# Setting the biaxial strain in the (0001) plane to get the target band gap for MgCdGeSnO6 (R3)

My goal was a band gap of 3.386 eV for MgCdGeSnO6 (R3), within 0.030 eV, by adjusting the biaxial strain in the (0001) plane. I did the calculations in GPAW at the GLLB-SC level. I should mention that the geometries were relaxed beforehand with r2SCAN. Runs are possible only at -3, -1.5, 0, +1.5 and +3 %.

My first run, at 0 %, gave 3.556 eV.

The value was above the target. Since a single run doesn't show the direction, I made a second one at +1.5 %, which gave 3.384 eV.

That falls within the tolerance, so I did not need further runs. It took two runs in all.

From an interpolation between the runs, I'd put the point of exactly 3.386 eV at roughly +1.48 %.